For BaSn2PbO6 (Pmm2), the pressure is varied until the mean nearest-neighbour distance reaches 2.16 Å within 0.01 Å. Each run is a TPSS calculation in VASP. Results are available for 0, 4, 8 and 16 GPa, and nowhere in between.

Starting at 0 GPa gives a value of 2.19 Å.

So far the result is too high, and pressure usually brings the atoms closer together. This points to 8 GPa as the next setting. It gives 2.16 Å.

Since this lies within the tolerance of the target, no further runs are needed.